The aim is the pressure that brings the minimum direct gap of Ba2TaBiO6 (R-3) to 2.543 eV, within 0.020 eV. Calculations with rVV10 in Quantum ESPRESSO answer this. Prior to these calculations, the structures were relaxed with r2SCAN. Computations were restricted to 0, 5, 10, 15 and 20 GPa.

At 0 GPa, the first run yields 2.634 eV. The value from the first run, made at an extreme setting, exceeds the target. The search therefore moves to the settings on one side, starting with 10 GPa, which gives 2.441 eV.

A straight line through the last two runs reaches the target at about 4.7 GPa. The nearest available setting, 5 GPa, gives 2.539 eV. This meets the target within tolerance, which ends the search.